We require the pressure that brings the lattice parameter c of Se2C (P4_2/mnm) to 5.72 Å (tolerance 0.03 Å). Runs were made with VASP at the HSE06+D3 level. Only the settings 0, 1, 2 and 3 GPa are available for calculation.

A first calculation at 0 GPa yields 6.32 Å.

With the current result too high, the search moves to 1 GPa, because pressure usually shortens the lattice parameters. The new value is 6.05 Å.

On a linear estimate the target lies at roughly 2.2 GPa, so the next run was at 2 GPa. It gives 5.86 Å.

A straight line through the last two runs reaches the target at about 2.7 GPa. The nearest available setting is 3 GPa, which gives 5.72 Å.

This is within tolerance of the target, so the search ends after four runs.